Which of 10 crystals of space group Pmm2 that contain nitrogen has a density of states near the Fermi level of 0.090 states/eV per atom, within 0.020 states/eV per atom? The density of states near the Fermi level is calculated with PBE in VASP 6.6.1, one candidate at a time. The following table lists the volume per atom of the candidates. All values come from earlier calculations.

```
candidate  volume per atom (Å³)
Hf2Ti2CN3                10.913
AlBSbN                   14.854
Al3BAs2N2                14.431
AlGaBiN                  20.148
Ti2V2CN3                  9.258
TaVCN                    10.169
TaWMo2N4                 10.437
NbVCN                    10.243
ZrNbCN                   11.822
W3MoN4                   10.346
```

Earlier results for crystals of space group Pmm2 that contain nitrogen show that those with a larger volume per atom mostly have a lower density of states near the Fermi level. This guides the choice of candidate. We start with W3MoN4. The calculated density of states near the Fermi level is 0.517 states/eV per atom. This lies above the target. We therefore try Al3BAs2N2, whose volume per atom is larger, at 14.431 Å³. Its result is 0.094 states/eV per atom. This meets the target of 0.090 states/eV per atom, so the search ends here.